### A screen of sheets that contain molybdenum by energy above the bulk

Out of 12 sheets that contain molybdenum, which one has an energy above the bulk of 0.385 J/m² (within 0.006 J/m²)? To find out, we calculated the energy above the bulk for the candidates one after the other, using rev-vdW-DF2 in CP2K 2026.2. Here are the layer spacings of all the candidates, as found in earlier calculations.

| candidate | form | layer spacing (Å) |
|---|---|---|
| MoSeS | 2 layers | 6.3223 |
| MoO3 | 2 layers | 7.1438 |
| MoTe2 | 2 layers | 7.1379 |
| WMoO6 | 2 layers | 7.1121 |
| ReMoSe2S2 | 2 layers | 6.3659 |
| ReMoS4 | 3 layers | 6.1367 |
| MoSe2 | 2 layers | 6.5576 |
| WMoS4 | 2 layers | 6.1639 |
| MoS2 | 4 layers | 6.1428 |
| ReW2MoS8 | 2 layers | 6.1194 |
| WMoSe2S2 | 2 layers | 6.3465 |
| W2MoSe2S4 | 2 layers | 6.3627 |

Earlier results for sheets that contain molybdenum show that those with a larger layer spacing mostly have a lower energy above the bulk. We used this to guide which candidate to try. For WMoO6, our first candidate, we get an energy above the bulk of 0.398 J/m². Since this is too high, the next candidate should have a larger layer spacing. We chose MoO3 (7.1438 Å) and got 0.331 J/m². That falls short of the target. Moving to a smaller layer spacing, we tried MoTe2 at 7.1379 Å, which gives 0.384 J/m². So this is the crystal we were looking for.